Screening crystals of three elements for a prescribed band gap

We search 12 crystals of three elements for a band gap of 1.9 eV within 0.1 eV. The band gap of each candidate is calculated separately with rev-vdW-DF2 in Quantum ESPRESSO. Before these calculations, the structures were relaxed with PBEsol. For all candidates, the mean atomic mass is known in advance, as listed below.

```
candidate         structure  mean atomic mass (u)
ZrTiGe2                Pmmn                  71.1
BaTiO3     cubic perovskite                  46.6
GeSn5C4                 R3m                  71.4
BaInP              P6_3/mmc                  94.4
Ga4SeS3                  Pm                  56.8
BaClF                P4/nmm                  63.9
TaNbN2                P-6m2                  75.5
Rb2TiCl6              Fm-3m                  47.9
BaTiO3                  R3m                  46.6
TiSiC2                  R3m                  25.0
AlBN2                   R3m                  16.5
GaTlAs2              P4/mmm                 106.0
```

The choice of candidates is guided by earlier results for crystals of three elements. In these, the band gap is mostly smaller when the mean atomic mass is higher.

Starting with GeSn5C4, the result is 0.0 eV.

This result is too low, so the next candidate should have a lower mean atomic mass. It is BaTiO3 (cubic perovskite), with a mean atomic mass of 46.6 u, and gives 1.9 eV.

This value is within the tolerance. The search ends with this crystal, after two runs.